For BaZrAl2O6 (R32), the density should be 6.21 g/cm³, within 0.02 g/cm³. Which pressure gives this? PBEsol calculations in VASP 6.6.1 are used to find out. We can run the calculation at 0, 3, 6 and 12 GPa only.

At 3 GPa, the first run gives 5.95 g/cm³. So far the value is too low. Since pressure raises the density, we move to 12 GPa. The result is 6.21 g/cm³. That is close enough. The search took two runs.